# Finding the biaxial strain in the (0001) plane at which MoS2 (P6_3/mmc) reaches a given electronic permittivity

Problem: find the biaxial strain in the (0001) plane for which the electronic permittivity of MoS2 (P6_3/mmc) equals 12.994 within a tolerance of 0.040. Calculations use PBE+D3(BJ) in VASP 6.6.1. Consider only -3, -1.5, 0, +1.5 and +3 %, since runs at any other setting are not possible here.

Start with 0 %. The result is 12.740. Too low. To learn which way to move, a second run follows at +3 %, giving 13.317.

Drawing a straight line through the last two results puts the target near +1.3 %. The closest setting available is +1.5 %. It gives 12.980. This meets the target of 12.994 within the tolerance. The search ends after three runs.